Which of 10 crystals that contain niobium has a density of states near the Fermi level of 1.735 states/eV per atom, within 0.040 states/eV per atom? To answer this, the candidates are calculated one at a time with PBE in GPAW 26.7.0. For each candidate, the mean nearest-neighbour distance is already known from earlier calculations. The following table gives these values.

| candidate | structure | mean nearest-neighbour distance (Å) |
|---|---|---|
| Ti5Nb | Pmmm | 2.88 |
| TaNbGe2 | P4/mmm | 2.63 |
| Hf2NbCN2 | Imm2 | 2.24 |
| NaNbCrS4 | P2/m | 2.48 |
| NbV2In | Ama2 | 2.62 |
| NbAl4Mo | F222 | 2.70 |
| TiNbWN3 | Imm2 | 2.13 |
| Ti2NbMoC4 | Cmm2 | 2.19 |
| ZrHfNbN3 | Imm2 | 2.24 |
| TaNbN2 | C2/m | 2.15 |

For crystals that contain niobium, a larger mean nearest-neighbour distance mostly goes with a higher density of states near the Fermi level. The search uses this as a guide.

The search starts with Hf2NbCN2. It gives 0.323 states/eV per atom. This is too low. So the next candidate should have a larger mean nearest-neighbour distance. It is Ti5Nb, with a mean nearest-neighbour distance of 2.88 Å. It gives 1.743 states/eV per atom. So this crystal meets the target of 1.735 states/eV per atom. The search stops.